The band gap of BiCl3 (ReO3 type) as a function of biaxial strain in the (001) plane

Calculations with PBE+D3 in GPAW 26.7.0 are used to answer one question: at which biaxial strain in the (001) plane does BiCl3 (ReO3 type) reach a band gap of 0.836 eV, within 0.020 eV? A different method, PBEsol, was used to relax the structures first. Only a fixed set of settings can be run: -2, -1, 0, +1 and +2 %.

At 0 %, the starting point, the value comes out as 1.086 eV. Too high. Since one run gives no direction, the next run is at -2 %, and it yields 0.823 eV. We are now within the tolerance, and the search is complete. If we interpolate between the runs, 0.836 eV is reached exactly at roughly -1.90 %.